At which pressure does SrBi2O6 (P-31m) have a volume per atom of 16.1 Å³, within 0.1 Å³? Calculations with MACE-MPA-0 in MACE provide the answer. It is worth keeping in mind that the runs are limited to a fixed set of settings, namely 0, 3, 6, 9 and 12 GPa.

A first calculation at 0 GPa yields 16.8 Å³. Our current result is too high. We know from physics that pressure lowers the volume per atom. This points to 3 GPa as the next setting, and the calculation gives 16.1 Å³. This is within the tolerance of the target, so the search ends here.